Solution sheet: formation energy of crystals of space group Pmmm that contain chlorine

Among 8 crystals of space group Pmmm that contain chlorine, which one has a formation energy of −1.3360 eV/atom, within 0.0300 eV/atom? Calculations with LDA in VASP check one candidate at a time.

Earlier calculations give the mean nearest-neighbour distance of each candidate. The table lists them.

| candidate | mean nearest-neighbour distance (Å) |
|---|---|
| Na4BrCl3 | 2.8269 |
| Rb4BrCl3 | 3.2860 |
| KPbIBrCl | 3.0930 |
| Tl4BrCl3 | 3.2002 |
| CsPbIBrCl | 3.1067 |
| Cs4BrCl3 | 3.4482 |
| K4BrCl3 | 3.1559 |
| RbPbIBrCl | 3.0976 |

Among crystals of space group Pmmm that contain chlorine, earlier results link mean nearest-neighbour distance and formation energy. A larger mean nearest-neighbour distance mostly means a lower formation energy. We pick candidates on that basis. Start with Cs4BrCl3. The result is −2.1369 eV/atom. This is too low, so we need a smaller mean nearest-neighbour distance. CsPbIBrCl has 3.1067 Å. Its result is −1.4693 eV/atom. Linear estimate for the mean nearest-neighbour distance: about 3.0385 Å. Nearest remaining candidate: KPbIBrCl, with 3.0930 Å. Result: −1.3402 eV/atom. This crystal matches the target. The search ends.